I want to find which of 11 crystals of space group Pm has a band gap of 1.96 eV, within 0.09 eV. I calculate the band gap for one candidate at a time with LDA in SIESTA. Geometries: relaxed earlier with PBEsol, then kept fixed for these calculations.

The table below gives the mean atomic mass of each candidate, which I already had.

```
candidate      mean atomic mass (u)
Na2TaNbO6                      41.6
HfSi2N4                        41.5
Ni3Pt3Si2Ge                    98.9
Pt8Si7Ge                      114.4
MnFe3NiPt                      79.4
HfSi2Ge3N8                     40.3
Ga6In6SbAs2P9                  69.1
YSc4InN6                       39.0
Co2NiIrGe4                     82.4
TiSi2Ge3N8                     31.0
PdPtSiGe                      100.6
```

I go by a trend among crystals of space group Pm: a higher mean atomic mass usually comes with a smaller band gap.

I started with MnFe3NiPt and got 0.00 eV.

To bring the value up I chose TiSi2Ge3N8, whose mean atomic mass of 31.0 u is lower. Its result is 2.01 eV.

Good enough: this crystal meets the target, and it took two runs.